ZnPt (P4/mmm): the Debye temperature as a function of the pressure

The aim is to find the pressure at which ZnPt (P4/mmm) has a Debye temperature of 311 K, to within 1 K. Each run uses PBEsol in VASP. No setting other than 0, 2.5, 5 and 7.5 GPa is available for a run.

The first run, at 0 GPa, gives 304 K. A value too low at the extreme setting leaves settings on one side only. Of these, 2.5 GPa comes next. Its result is 311 K. The target is reached at 2.5 GPa, which gives 311 K.